The question is which of 12 crystals that contain magnesium has a maximum zone-centre phonon frequency without LO shift of 458 cm⁻¹, within 20 cm⁻¹. To answer it, the maximum zone-centre phonon frequency without LO shift is calculated with PET-OMAD-S in UPET, one candidate after the other. The table lists the mean nearest-neighbour distance of each candidate, taken from earlier calculations.

```
candidate,structure,mean nearest-neighbour distance (Å)
MgGa2P2,P6_3/mmc,2.4608
MgCuPdSn,F-43m,2.7506
Mg2Pt3O8,P6_3mc,2.0013
Mg3As2,P-3m1,2.6629
Mg2Pb2Te3Se,Fmm2,2.7640
Li2MgTl,Heusler,2.8882
LuMg6Sc,P-6m2,3.1583
MgC2,I4/mmm,1.5651
Mg2GaAgTe4,I-42m,2.6890
LiMgAs,half-Heusler,2.6639
CaMgSi2O6,R-3,1.8530
MgPt2,cubic Laves,2.7667
```

Earlier results indicate that, for crystals that contain magnesium, the maximum zone-centre phonon frequency without LO shift is mostly lower where the mean nearest-neighbour distance is larger. The choice of candidates follows this pattern.

The search begins with MgPt2. Its maximum zone-centre phonon frequency without LO shift is 277 cm⁻¹.

To bring the value up, the search moves to a smaller mean nearest-neighbour distance. With 2.6629 Å, Mg3As2 is chosen, and it gives 283 cm⁻¹.

Since the value is too low, we turn to MgGa2P2, with a smaller mean nearest-neighbour distance of 2.4608 Å. The result is 307 cm⁻¹.

The result lies below the target. The next candidate therefore has a smaller mean nearest-neighbour distance: Mg2Pt3O8, at 2.0013 Å, which gives 651 cm⁻¹.

The search ends here without a match. From the results so far and the rule that guided the search, the wanted crystal should have a mean nearest-neighbour distance between 2.0013 Å and 2.4608 Å, but none of the untried candidates falls in that range. The closest result came from MgGa2P2, at 307 cm⁻¹.